The question in this part is which of 11 crystals of space group I4/mmm that contain aluminium has a maximum zone-centre phonon frequency without LO shift of 395 cm⁻¹, within 9 cm⁻¹, where the maximum zone-centre phonon frequency without LO shift is calculated for one candidate at a time with PBEsol in VASP. The table below lists the known mean atomic mass of all the candidates.

| candidate | mean atomic mass (u) |
|---|---|
| AlHg3 | 157.2 |
| Al3Mo2 | 54.6 |
| Al2Cu | 39.2 |
| Al3Mo | 44.2 |
| Al3In | 48.9 |
| Li3Al | 12.0 |
| NbAl2 | 49.0 |
| Al2InN3 | 35.1 |
| BaAl4 | 49.1 |
| Al2Fe | 36.6 |
| TiAl3 | 32.2 |

The choice of candidates was guided by earlier results for crystals of space group I4/mmm that contain aluminium, which show that those with a higher mean atomic mass mostly have a lower maximum zone-centre phonon frequency without LO shift. The first candidate is Al3Mo, whose maximum zone-centre phonon frequency without LO shift comes out as 379 cm⁻¹. As this is too low, a crystal with a lower mean atomic mass was needed, so Al2Cu (mean atomic mass of 39.2 u) came next and gave 277 cm⁻¹. Contrary to the rule of thumb, the result for Al2Cu went away from the target, showing that the mean atomic mass is not all that counts, and so the search carries on. Because the last result is too low, Li3Al was taken next, as its mean atomic mass of 12.0 u is lower, and the calculation gives 396 cm⁻¹. This value is sufficiently close to the target, so this crystal is the one the search was aiming for.